Finding the biaxial strain in the (001) plane that gives Ti3IrSi4 (Pm) a chosen strain normal to the plane

At which biaxial strain in the (001) plane does the strain normal to the plane of Ti3IrSi4 (Pm) reach 1.419 %, within 0.100 %? Calculations with MACE-MPA-0 in MACE answer this. Runs are possible at -1, -0.5, +0.5 and +1 %, and not at any setting in between.

The first run, at -0.5 %, gives 0.702 %. It is known that a crystal that is stretched in a plane usually gets thinner across it. As the value obtained so far is too low, the search moves to -1 %, and the result there is 1.426 %. This is close enough to the target to fall within the tolerance, and the search finishes with two runs.